### Searching crystals of three elements for a given elastic constant C11

The task: find, among 13 crystals of three elements, a crystal whose elastic constant C11 is 302.1 GPa within 20.0 GPa. We run PBEsol in VASP, one candidate at a time.

Earlier calculations provide the volume per atom for every candidate, listed in the following table.

```
candidate  structure  volume per atom (Å³)
SiCO4          F-43m                13.379
Fe3GeC         Pm-3m                10.080
ZnCd3S4        P-43m                23.286
LiAsO3          R-3c                11.006
KInSe2        I4/mcm                27.764
CsNa2Bi      Heusler                33.512
Ta2VN3         P-6m2                 9.968
Ta2Zn2O7       Fd-3m                11.957
Al2PN          P-4m2                14.758
LaLuO3          P3m1                14.102
LiFePt2       P4/mmm                13.237
NaCoO2          R-3m                 9.274
Hf2NiRu       P4/mmm                15.964
```

Among crystals of three elements, a larger volume per atom has mostly gone with a lower elastic constant C11 in earlier results. That guides which candidate we try.

We start with KInSe2: 40.4 GPa. Too low, which points to a smaller volume per atom. Hf2NiRu, at 15.964 Å³, gives 302.1 GPa. That matches the target 302.1 GPa within the tolerance, so this is the crystal we wanted.